At which strain along [100] under uniaxial stress does the volume per atom of TaCd2N3 (C2/m) reach 12.58 Å³, within 0.01 Å³? We answer this with r2SCAN calculations in the unnamed code. Runs can be carried out at 0, +0.8, +1.6 and +2.4 % but not in between or beyond these settings.

The search begins at +2.4 %, with a result of 12.70 Å³.

So far the value is too high. Since stretching a crystal usually gives it more volume, the next run moves to the side that this points to, with +1.6 %, and gives 12.65 Å³.

A linear estimate through the two most recent results points to about +0.48 %. At +0.8 %, the nearest setting available, we get 12.61 Å³.

A straight line through the last two runs reaches the target at about +0.20 %. The nearest available setting is 0 %, which gives 12.58 Å³.

That meets the target: at 0 %, the result is 12.58 Å³, after four runs in total.